### Finding the biaxial strain in the (010) plane that gives Si9GeC2 (Cm) the wanted in-plane stress

Problem: at which biaxial strain in the (010) plane does the in-plane stress of Si9GeC2 (Cm) reach 3.8 GPa, to within 0.7 GPa? We answer this with PBEsol calculations in the unnamed code. Keep in mind that calculations are available only at -3, -1.5, +1.5 and +3 %, so the answer has to be one of these settings.

A first run at -3 % gives -7.0 GPa. So far the result is too low. Recall that more stretching needs more tensile stress. Following that, we try -1.5 % next and obtain -3.5 GPa.

The linear estimate through the last two runs is about +1.6 %. At +1.5 %, the nearest setting available, the result is 3.4 GPa. This meets the target of 3.8 GPa within the tolerance, so no further runs are needed.